We look among 11 crystals that contain bismuth for one with a minimum direct gap of 2.1 eV, within 0.1 eV. Each candidate is calculated separately with PBE+D3(BJ) in GPAW. Earlier calculations give the formation energy of each candidate, as listed in the table below.

| candidate | structure | formation energy (eV/atom) |
|---|---|---|
| Bi4TeSe4O | Cm | −0.431 |
| Bi2S3 | R-3m | −0.482 |
| BiSbI6 | R3 | −0.743 |
| PbBi4Te7 | P-3m1 | −0.249 |
| Bi2IBr | Cm | −0.561 |
| InBiSe3 | R3m | −0.448 |
| BiSbBr6 | C2 | −0.912 |
| NbBiI8 | C2/m | −0.725 |
| LiBiSCl2 | Cmcm | −1.234 |
| NbBiC2 | P6_3mc | 0.766 |
| BiAsTeSe2 | R3m | −0.161 |

Previous results for crystals that contain bismuth indicate that the minimum direct gap is mostly smaller when the formation energy is higher. That helps us choose among the candidates.

1. The first calculation, for BiSbBr6, gives 2.3 eV.
2. That is too high, so the next candidate has a higher formation energy: BiSbI6, with −0.743 eV/atom. It gives 2.1 eV.

The search ends here, since this is the crystal we wanted.